Pressure as a control on the lattice parameter a of C4S3Cl4 (P-1)

At which pressure does the lattice parameter a of C4S3Cl4 (P-1) come to 7.0916 Å, within 0.0300 Å? We answer this with r2SCAN+D3(BJ) calculations in the unnamed plane-wave code. Runs are available at 0, 1.5, 3 and 4.5 GPa and at no other setting.

A first calculation at 0 GPa gives 7.5227 Å. The value so far is too high. Since pressure usually shortens the lattice parameters, the search moves to 1.5 GPa, which gives 7.2368 Å. The last step goes the right way but not far enough, so we continue to 3 GPa. It gives 7.0721 Å. This is within the tolerance, so the search ends.